Which of 8 crystals that contain magnesium has an elastic constant C12 of 117 GPa, within 3 GPa? We calculate the elastic constant C12 with PBE in VASP 6.6.1, one candidate at a time. We start from the formation energy of each candidate, which earlier calculations have already provided:

```
candidate	formation energy (eV/atom)
SrMgTeSe (R3m)	-1.402
Mg2Cd2TeSe3 (P3m1)	-0.844
MgHgS2 (R3m)	-0.760
MgCd3 (P-6m2)	-0.027
Mg2HfGeO6 (R3)	-2.636
MgTiO3 (R3c)	-2.963
MgZn2HgO4 (P3m1)	-1.388
LiMgHg (half-Heusler)	-0.068
```

The choice of candidate is guided by earlier results for crystals that contain magnesium, in which a higher formation energy mostly came with a lower elastic constant C12. A first calculation for Mg2Cd2TeSe3 gives 34 GPa. The value falls short of the target, so we go to a lower formation energy. For MgTiO3 (formation energy −2.963 eV/atom), the result is 116 GPa. That is close enough to 117 GPa, and the search among the crystals is complete.